At which share of Se replaced by S does the lattice parameter a of GaInTeSe (single layer) equal 4.0512 Å, within 0.0040 Å? Calculations with PBE in GPAW settle it. Settings are fixed in advance. They are 0, 25, 50, 75 and 100 %, and runs are possible at these only.

First run: at 25 %, the value is 4.0818 Å. The value is too high. With only one run, the right direction is unclear. The second run, at 75 %, gives 4.0447 Å. The runs at 25 % and 75 % lie on either side of the target. The setting 50 % lies between them. There the value is 4.0631 Å. Settings 50 % and 75 % are adjacent. One result lies above 4.0512 Å and the other below. Neither falls within the tolerance. The search stops here. The nearest result is 4.0447 Å, from 75 %. A straight-line estimate for the target is about 66 %.